# The volume per atom of crystals of four elements and the search for a target value

Which of 11 crystals of four elements has a volume per atom of 17.00 Å³, within 0.60 Å³? We calculated the volume per atom with PBE in SIESTA 5.4.2, one candidate at a time. For each candidate, the table gives the known mean atomic mass.

```
candidate,structure,mean atomic mass (u)
Al5InAs3P3,Cm,47.3
Na2BrClO6,Cm,25.7
BaSrIN,R3m,91.5
LuGaAsP,Pmm2,87.6
InGaZnO4,R3m,44.8
CdSbS2Br,C2/m,75.6
TiFe2BiO6,R3,46.5
NiPt3Si2Ge2,Pm,105.7
CaFeCoAs2,I-4m2,60.9
MgCdSnO3,Pmm2,50.6
HfTiV2O8,Cm,38.0
```

We guided the choice by a trend seen in earlier results for crystals of four elements. Those with a higher mean atomic mass mostly show a larger volume per atom.

InGaZnO4 was calculated first. It gives 12.27 Å³. The value is too low. The next candidate, CaFeCoAs2, has a higher mean atomic mass of 60.9 u and gives 17.02 Å³. It is therefore the crystal we were looking for. The search took two runs.